Dependence of the volume per atom of Mg3FeSi2O8 (Pmc2_1) on strain along [010] under uniaxial stress

This search addresses the strain along [010] under uniaxial stress at which Mg3FeSi2O8 (Pmc2_1) attains a volume per atom of 10.527 Å³ (tolerance 0.007 Å³), using VASP 6.6.1 at the PBEsol level. Calculations were restricted to 0, +0.75, +1.5 and +2.25 %.

A value of 10.471 Å³ results from the initial calculation at 0 %. The value obtained so far was too low. Since stretching a crystal usually gives it more volume, the search was moved to +0.75 %, where 10.505 Å³ was obtained. A linear estimate from the last two runs places the target near +1.24 %, so the closest available setting, +1.5 %, is used next and yields 10.541 Å³. No setting meets the tolerance. The neighbouring settings +0.75 % and +1.5 % give results either side of the target of 10.527 Å³, but neither lies close enough. The nearer is +1.5 %, with 10.541 Å³, and a straight line between the two results reaches 10.527 Å³ at about +1.21 %.